Among 13 crystals that contain arsenic, one with an estimated Vickers hardness of 4.8 GPa, within 0.1 GPa, is sought. Candidates are calculated one at a time with r2SCAN in the unnamed code.

For each candidate, the bulk modulus is known from earlier calculations:

| candidate | structure | bulk modulus (GPa) |
|---|---|---|
| Al6SbAs4P | Cm | 73.8 |
| Al2AsP | P3m1 | 82.8 |
| In2AsP | P3m1 | 62.9 |
| Ga5InAs6 | P3m1 | 68.7 |
| In5AsP4 | I-4 | 66.1 |
| Ga2AsP | P3m1 | 79.7 |
| AlB2SbAsP | Cm | 101.9 |
| Al5GaAs6 | P31m | 75.3 |
| AlAs | wurtzite | 75.8 |
| GaIn5SbAs5 | P3m1 | 55.2 |
| AlGa4InAs3P3 | P1 | 76.7 |
| GaInAsP | Pmm2 | 70.0 |
| AlGaIn2AsP3 | Cm | 74.6 |

Earlier results for crystals that contain arsenic show that those with a higher bulk modulus mostly have a higher estimated Vickers hardness. This guides the choice.

1. For AlGa4InAs3P3, the first candidate, the estimated Vickers hardness is 7.1 GPa.
2. The value is too high, so In5AsP4 is tried next for its lower bulk modulus of 66.1 GPa. It gives 5.0 GPa.
3. A straight line through the last two results puts the target at a bulk modulus of about 65.1 GPa. Of the crystals left, In2AsP comes nearest (62.9 GPa), and it gives 4.8 GPa.

This crystal is the one looked for, found after three runs.